**A crystal with a prescribed minimum direct gap from among crystals of space group P-43m that contain sulfur**

Among 13 crystals of space group P-43m that contain sulfur, I looked for one with a minimum direct gap of 2.346 eV within 0.100 eV, calculating the minimum direct gap with HSE06@PBE in GPAW 26.7.0 for one candidate at a time. The crystal structures were relaxed beforehand with PBEsol.

The candidates and their known mean atomic masses are shown in the table below.

| candidate | mean atomic mass (u) |
|---|---|
| ZnCd3S4 | 66.4 |
| Zr3HfS8 | 59.1 |
| Na3NbS4 | 36.3 |
| Cd3HgS4 | 83.3 |
| Cs4SnS4 | 86.5 |
| Na3AsS4 | 34.0 |
| Zn4Te3S | 84.5 |
| Cs4SeS4 | 82.1 |
| Zn4SeS3 | 54.6 |
| Cd4SeS3 | 78.1 |
| Na3TaS4 | 47.3 |
| Rb4GeS4 | 60.3 |
| Li3NbS4 | 30.2 |

Within crystals of space group P-43m that contain sulfur, earlier calculations show that the minimum direct gap mostly moves against the mean atomic mass, such that a higher mean atomic mass means a smaller minimum direct gap. The search followed this trend. My first calculation was for Rb4GeS4, giving 3.362 eV. That is too high. Moving to a higher mean atomic mass, I calculated Cs4SeS4, whose mean atomic mass is 82.1 u, and found 2.061 eV. Drawing a straight line through the two most recent points, I expect the target at a mean atomic mass of roughly 77.3 u. I therefore calculated Cd4SeS3, whose mean atomic mass of 78.1 u is the closest left, and obtained 1.818 eV. The result for Cd4SeS3 moved away from the target, contrary to the rule of thumb, so the mean atomic mass is evidently not all that matters. I continued the search nonetheless. With the result too low, I selected ZnCd3S4, which has a lower mean atomic mass of 66.4 u. It yielded 2.319 eV. This matches the target of 2.346 eV within the tolerance, so the search ended here after four runs.